Effective electron mass as a selection criterion for crystals that contain aluminium

Among 10 crystals that contain aluminium, the one with an effective electron mass of 0.33 mₑ, within 0.01 mₑ, is sought. The effective electron mass is calculated with PBEsol+D3 in SIESTA 5.4.2 for one candidate at a time. The minimum direct gap of each candidate, known from earlier calculations, is listed below.

```
candidate	minimum direct gap (eV)
AlBiO3 (cubic perovskite)	1.90
AlGa2Sb3 (P3m1)	0.36
Al2InP3 (P3m1)	2.01
Al2InAs3 (P3m1)	0.95
AlInAs2 (R3m)	0.67
Al2InSb3 (P3m1)	0.78
Al3SbAsP (P3m1)	0.69
Al3In2As3P2 (R3m)	0.97
Al2TeSe (R3m)	1.27
AlIn2BN4 (I-4)	1.64
```

The choice of candidates is guided by earlier results for crystals that contain aluminium, in which a larger minimum direct gap mostly goes with a larger effective electron mass. A first calculation is made for AlInAs2, yielding 0.05 mₑ. A larger minimum direct gap is sought in the next candidate because the last result lies below the target. This leads to AlBiO3, with 1.90 eV, which gives 0.19 mₑ. This result is below the target, so a crystal with a larger minimum direct gap is taken next: Al2InP3, whose minimum direct gap is 2.01 eV. It gives 0.33 mₑ. This is within the tolerance around the target of 0.33 mₑ, so this crystal is the one sought. The search is ended after three runs.